We search 11 crystals that contain carbon for a mean nearest-neighbour distance of 2.2499 Å, within 0.0100 Å, calculating one candidate after another with PBEsol as implemented in VASP. The candidates and their known mean atomic mass are as follows.

```
candidate            mean atomic mass (u)
LiC (zinc blende)                     9.5
Nb2AsC (P6_3/mmc)                    68.2
Cs2Rb2CuIrC4 (P3m1)                  74.1
ScAlCO (R-3m)                        25.0
HfTa2NbC4 (R3m)                      85.2
HfNbAl4C5 (R3m)                      39.9
Hf4CN2 (Cccm)                       107.7
GePb5C4 (Imm2)                      115.7
Ta3Nb3CN2 (P3m1)                     95.7
ScAl2CNO (R-3m)                      23.5
Mg2Co3Ni3C2 (P-4m2)                  42.6
```

Among crystals that contain carbon, earlier results indicate that the mean atomic mass and the mean nearest-neighbour distance tend to rise together. This is used to guide the choice.

1. We begin with Mg2Co3Ni3C2, whose mean nearest-neighbour distance comes out as 2.0247 Å.
2. Since the result is below the target, the next candidate should have a higher mean atomic mass. We pick Hf4CN2 (107.7 u), which gives 2.2195 Å.
3. The last result is too low, which points to a crystal with a higher mean atomic mass. For GePb5C4, with 115.7 u, we get 2.3407 Å.

Where does this leave the search? Judging by the results and the rule used to choose candidates, the wanted mean atomic mass lies between 107.7 u and 115.7 u. None of the remaining candidates sits in that window, so the search ends after three runs. The best we found was 2.2195 Å for Hf4CN2.